Target: a longitudinal speed of sound of 2.83 km/s, within 0.10 km/s. Candidates: 12 crystals that contain sodium. I calculate them one by one with PET-OMAD-S, in UPET.

The mean atomic mass is known in advance for all candidates:

\begin{tabular}{lrr}
\hline
candidate & structure & mean atomic mass (u) \\
\hline
NaSbN2 & R-3m & 43 \\
K4Na4SiGe3As8 & C2 & 55 \\
NaPF6 & Fm-3m & 21 \\
BaNaAs & P-6m2 & 78 \\
NaLi4Ag3S4 & P-43m & 42 \\
NaAgTe & P4/nmm & 86 \\
Na2PtS2 & Immm & 61 \\
Na2HgO2 & I4/mmm & 56 \\
Na2O & antifluorite & 21 \\
Na2In2Se3S & Cm & 68 \\
NaLi3S2 & Pn-3m & 18 \\
KNa3Ag8S6 & Cm & 65 \\
\hline
\end{tabular}

Previous results for crystals that contain sodium link mean atomic mass and longitudinal speed of sound. Those with a higher mean atomic mass mostly have a lower longitudinal speed of sound, and I choose on that basis. First candidate: NaPF6. Result: 3.91 km/s. That is above the target. Next is NaLi4Ag3S4, with a higher mean atomic mass of 42 u. Result: 4.32 km/s. NaLi4Ag3S4 went the wrong way, contrary to the rule of thumb. The mean atomic mass does not decide everything. The search goes on. Since the result is too high, the next candidate should have a higher mean atomic mass. We take Na2In2Se3S (68 u) and get 3.90 km/s. The result is above the target, so the next pick has a higher mean atomic mass. That is NaAgTe, with 86 u, and it gives 2.81 km/s. This is the crystal I was looking for.